Which of 11 films with (001) faces has an electron affinity of 3.58 eV, within 0.10 eV? We calculate the electron affinity one candidate at a time with HSE06 in VASP 6.6.1. Geometries come from an earlier relaxation with PBEsol. The band gap of each candidate is known from earlier calculations, as listed below.

```json
[
  {"candidate": "PtP2(001)", "crystal structure": "Pa-3", "film": "5.7 Å", "band gap (eV)": 1.03},
  {"candidate": "TiGe2O6(001)", "crystal structure": "C2/c", "film": "5.2 Å", "band gap (eV)": 4.57},
  {"candidate": "SiGeN2O(001)", "crystal structure": "P2_1", "film": "14.4 Å", "band gap (eV)": 4.25},
  {"candidate": "Zr3S2O4(001)", "crystal structure": "–", "film": "8 Å, S at the surface", "band gap (eV)": 2.45},
  {"candidate": "RbAg2Br3(001)", "crystal structure": "–", "film": "10 Å, Ag at the surface", "band gap (eV)": 2.62},
  {"candidate": "Ag2Te(001)", "crystal structure": "P2_1/c", "film": "3.8 Å", "band gap (eV)": 0.48},
  {"candidate": "PbSe(001)", "crystal structure": "–", "film": "9 Å, Pb at the surface", "band gap (eV)": 1.34},
  {"candidate": "LaTaO4(001)", "crystal structure": "P2_1/c", "film": "7.6 Å", "band gap (eV)": 5.57},
  {"candidate": "LiGaO2(001)", "crystal structure": "I4_1/amd", "film": "10.7 Å", "band gap (eV)": 3.25},
  {"candidate": "LiAlO2(001)", "crystal structure": "P4_12_12", "film": "6.3 Å", "band gap (eV)": 5.47},
  {"candidate": "CO2(001)", "crystal structure": "P4_12_12", "film": "5.6 Å", "band gap (eV)": 7.51}
]
```

The choice is guided by earlier results for films with (001) faces: those with a larger band gap mostly have a smaller electron affinity.

First, LaTaO4(001) is calculated: 1.13 eV. The result falls short of the target. Next is PtP2(001), with a smaller band gap of 1.03 eV, which yields 4.78 eV. Joining the last two results by a straight line gives a band gap of about 2.52 eV for the target. Zr3S2O4(001), with 2.45 eV, is nearest and gives 4.80 eV. Contrary to the rule of thumb, Zr3S2O4(001) moved the result away from the target. The band gap alone does not decide, and the search goes on. To lower the result, the next candidate has a larger band gap: SiGeN2O(001) at 4.25 eV, yielding 3.17 eV. A straight line through the last two results puts the target at a band gap of about 3.80 eV. Of the remaining candidates, LiGaO2(001) (3.25 eV) comes nearest and gives 3.50 eV. LiGaO2(001) meets the target with 3.50 eV, after five runs.